# Which number of layers gives AuBr (P4_2/ncm) the wanted band gap

Runs with LDA in GPAW 26.7.0 determine at which number of layers the band gap of AuBr (P4_2/ncm) equals 1.58 eV, within 0.02 eV. The crystal structures come from a prior relaxation with r2SCAN+D3(BJ). The search is limited to the settings 1, 2, 3 and 4 layers.

A first run at 4 layers returns 1.45 eV.
The first run uses a setting at the end of the available range and gives a value that is too low. Only settings on one side remain, so the next run uses 2 layers, which gives 1.59 eV.
This lies within the tolerance of the target, so the search ends here.